For AlN (rock salt), the biaxial strain in the (001) plane is varied until the mean nearest-neighbour distance comes to 1.9530 Å within 0.0030 Å, with each run calculated by PBEsol+D3(BJ) in GPAW. For now, the runs are limited to the settings -3, -2, -1 and 0 %.

A first run at 0 % comes out at 2.0134 Å. Our value at this stage is too high, and stretching a crystal usually moves its atoms apart. The next setting is therefore -2 %, with a result of 1.9732 Å.

A straight line through the last two runs reaches the target at about -3.0 %. The nearest available setting is -3 %, which gives 1.9530 Å. Here the result falls within the tolerance around the target 1.9530 Å, and the search ends.